Our question: at what strain along a shortest lattice vector under uniaxial stress does the minimum direct gap of AlSe (single layer) reach 3.857 eV, within 0.010 eV? We answer it with GLLB-SC calculations in GPAW. Keep in mind where the structures come from. They were relaxed earlier with r2SCAN. The answer must come from the settings we can actually run. Those are -0.75, 0, +0.75 and +1.5 %, and only those.

First try: 0 %. This gives 4.047 eV.

We are too high, and one point says nothing about the slope. Next we run at +0.75 %, and get 3.948 eV.

A linear estimate from the last two runs puts the target near +1.44 %. We take the closest setting we have, +1.5 %. The result is 3.853 eV.

The result lies within the tolerance. The search is over after three runs.